We sought the pressure at which the lattice parameter c of Ti2TaAl6 (C222) reaches 6.8784 Å, within 0.0100 Å, using PET-MAD-S 1.6 calculations in UPET 0.3.1. The calculations are limited to 0, 5, 10 and 20 GPa.

A first calculation at 0 GPa yielded 6.9565 Å. So far the result is too high. It is known that pressure usually shortens the lattice parameters. The search therefore moves to 10 GPa. There the value is 6.8056 Å. Drawing a straight line through the last two results gives about 5.2 GPa for the target. The closest setting available, 5 GPa, gave 6.8746 Å. This lies within the tolerance of the target value. No further runs are needed.